We want to find, among 13 point defects in crystals that contain gallium, one whose maximum gap near the Fermi level is 3.0 eV to within 0.1 eV. Each candidate is calculated in turn with r2SCAN in VASP 6.6.1. The table below collects the distance to the site's neighbours for every candidate, taken from earlier calculations.

```
candidate	crystal structure	defect	mean distance to neighbours (Å)
AlGa4As5	Imm2	Ge-doped, cell of 30 atoms	2.512
GaIn3P4	R3m	6.25% Se	2.662
GaAl3N4	Pm	C-doped, cell of 32 atoms	1.965
Ga2CuAgSe4	I-4	Pb-doped, cell of 32 atoms	2.893
Al3GaAs2P2	Pm	12.5% Si	2.418
GaIn5As4P2	Cm	Zn-doped, cell of 24 atoms	2.430
ScAl2Ga3N6	Cm	16.7% C	2.060
Lu3GaO6	R-3	Pb-doped, cell of 40 atoms	2.275
Ti2GaCuO6	R3	Pd-doped, cell of 40 atoms	2.196
GaN	wurtzite	5.56% Au	2.176
AlGaIn2P4	P-4m2	Hg-doped, cell of 32 atoms	2.542
Ga3InAs2P2	R3m	Ge-doped, cell of 32 atoms	2.456
AlGa2In2Sb5	Imm2	Cd-doped, cell of 30 atoms	2.796
```

Among point defects in crystals that contain gallium, a larger distance to the site's neighbours has mostly gone together with a smaller maximum gap near the Fermi level in earlier results. We use this to choose the next candidate. Starting with Hg-doped AlGaIn2P4, the maximum gap near the Fermi level is 1.5 eV. Below target. The next choice is C-doped GaAl3N4, with a smaller distance to the site's neighbours of 1.965 Å. Its result is 3.0 eV. Since the result agrees with the target value, 3.0 eV, within the tolerance, this is the crystal we wanted.